Finding the biaxial strain in the (001) plane that gives Cu2ZnSnS4 (I-4) a chosen band gap

The question is this. At what biaxial strain in the (001) plane does the band gap of Cu2ZnSnS4 (I-4) reach 0.41 eV, within 0.01 eV? We answer it with r2SCAN+SOC calculations in the unnamed code. The available settings are 0, +1.2, +2.4 and +3.6 %. No others can be run.

Run one, at 0 %, returns 0.47 eV. The first setting was the outermost one available. Its value was too high. So the remaining choices all lie on one side. We try +2.4 % next and obtain 0.37 eV.

On a straight line through the last two results, the target lies at about +1.4 %. At +1.2 %, the nearest available setting, we get 0.42 eV. This is within the tolerance, so the search ends.